The task is to find the biaxial strain in the (100) plane at which ZrSi3O8 (Fmm2) has a density of 1.957 g/cm³, within 0.004 g/cm³. The runs use rigid-ion Morse in LAMMPS. Runs can be made only at -1.5, 0, +1.5 and +3 %. Settings in between cannot be run.

The first run is at 0 %. It gives 1.982 g/cm³. Because stretching a crystal usually lowers its density and the current value is too high, the next setting to try is +1.5 %. This yields 1.955 g/cm³. That meets the tolerance, and the search stops after two runs.